Target: a band gap of 0.57 eV ± 0.01 eV for SnSb2Te4 (single layer). The setting varied is biaxial strain in its plane, and each run is a PBE calculation in VASP 6.6.1. The available settings are limited to -0.8, 0, +0.8 and +1.6 %.

Starting at 0 %, the value obtained is 0.62 eV. Too high so far. To establish the direction, a second point is taken at +0.8 %, which yields 0.58 eV. The value is accepted, being within the tolerance, and the search ends.